We search 12 crystals that contain tungsten for one with a bulk modulus of 43.5 GPa, give or take 1.0 GPa, running rVV10 in the unnamed code for one candidate at a time. The formation energies of the candidates come from earlier calculations and are listed below.

| candidate | formation energy (eV/atom) |
|---|---|
| Ag2WSe4 (I-42m) | −0.15 |
| ReWTeS3 (P2_1/m) | −0.44 |
| WMoTe2S2 (Cm) | −0.49 |
| WTe2 (P6_3/mmc) | 0.03 |
| W4Te5Se3 (Cm) | −0.14 |
| W4Te5S3 (P3m1) | −0.26 |
| WMoO6 (Pmn2_1) | −2.17 |
| WMoSe6 (Amm2) | 0.02 |
| WMo3Te8 (Pmm2) | −0.13 |
| WMoO6 (Pm) | −2.18 |
| W3MoS8 (P-6m2) | −0.92 |
| WMo3Se8 (P-6m2) | −0.56 |

Earlier results for crystals that contain tungsten show that those with a higher formation energy mostly have a lower bulk modulus. This guides the choice of candidates.

WMo3Te8 goes first, with a bulk modulus of 40.3 GPa. Too low. We pick W4Te5S3 with a lower formation energy of −0.26 eV/atom and obtain 48.5 GPa. We need a lower value and turn to W4Te5Se3, with a higher formation energy of −0.14 eV/atom. It returns 43.0 GPa. This crystal fits 43.5 GPa, so the search closes after three runs.